### Finding the share of Te replaced by S that gives CdTe (rock salt) the wanted mean nearest-neighbour distance

Calculations with VASP at the r2SCAN level are employed to determine the share of Te replaced by S at which the mean nearest-neighbour distance of CdTe (rock salt) equals 2.90 Å within 0.02 Å. In practice this question can only be addressed at 0, 25, 50, 75 and 100 %, since these are the only settings at which runs are possible.

Starting at 100 %, one obtains 2.73 Å. A value that is too low at the very end of the range leaves only the settings on one side to be tried, and the search accordingly moved to 50 %, where the result was 2.89 Å. This lies within the tolerance, and the search ended there.